Here we search 8 crystals that contain zinc for one with a volume per atom of 21.65 Å³, accepting a deviation of 0.30 Å³. The calculations, made one candidate at a time, use B3PW91 in VASP. For every candidate the mean atomic mass is already known, as listed in the following table.

| candidate | mean atomic mass (u) |
|---|---|
| ZnCd3Te2SeS (Pm) | 96.1 |
| ZnAg2SnS4 (I-42m) | 66.0 |
| ZnCd3Se3S (Amm2) | 83.9 |
| Cu2ZnSnSe4 (I-42m) | 78.4 |
| Cu2ZnSnS4 (I-42m) | 54.9 |
| HfZnCu2Se4 (I-42m) | 85.9 |
| ZnCd3Te3S (Amm2) | 102.2 |
| ZnCd3TeSe2S (Amm2) | 90.0 |

For crystals that contain zinc, earlier results suggest a simple rule: where the mean atomic mass is higher, the volume per atom is mostly larger as well. We let this rule guide the search.

For the first run we choose ZnCd3Te3S, and obtain 31.29 Å³. Because this is too high, the next run is for ZnAg2SnS4, a crystal with a lower mean atomic mass (66.0 u). It yields 23.35 Å³. Assuming a straight line through the two most recent points, the target should correspond to a mean atomic mass of about 58.2 u. We therefore calculate Cu2ZnSnS4, whose mean atomic mass of 54.9 u is closest, and obtain 20.27 Å³. At this point the search has no crystal to propose. With 21.65 Å³ as the goal, the results so far and the rule we followed indicate a mean atomic mass between 54.9 u and 66.0 u for the wanted crystal. None of the remaining candidates has a value in that range. For reference, the closest result was that of Cu2ZnSnS4, at 20.27 Å³.